The search covers 10 films that contain manganese, looking for a maximum atomic spin moment of 3.46 μB with a tolerance of 0.08 μB. Each candidate is calculated separately with PBEsol in GPAW.

Earlier calculations provide the mean nearest-neighbour distance of all candidates, as summarized below.

```
candidate	crystal structure	film	mean nearest-neighbour distance (Å)
MnNiTe2(10-10)	P-3m1	10.4 Å	2.6012
MnAlFe2(110)	Heusler	4.0 Å	2.3060
V2MnCo(110)	P4/mmm	4.0 Å	2.3101
Mn3Sb2As(10-10)	–	10 Å, As at the surface	2.5977
Mn3BP2(100)	–	8 Å, B at the surface	2.1505
MnCrAl2Ge2(100)	–	8 Å, Cr at the surface	2.4817
MnAu2(110)	I4/mmm	9.4 Å	2.7355
Mn2GaB(010)	Pmn2_1	19.4 Å	2.1056
MnCoGe(11-20)	P6_3/mmc	6.0 Å	2.4103
MnCo2Si(110)	Heusler	7.9 Å	2.3569
```

Earlier results for films that contain manganese show that those with a larger mean nearest-neighbour distance mostly have a larger maximum atomic spin moment, and this guides the choice of candidates. The first candidate is Mn3Sb2As(10-10), with a maximum atomic spin moment of 3.07 μB. Since the result falls short of the target, the next choice is MnNiTe2(10-10), whose mean nearest-neighbour distance of 2.6012 Å is larger. It yields 3.50 μB. With this result the crystal sought is found, and no further candidates are examined.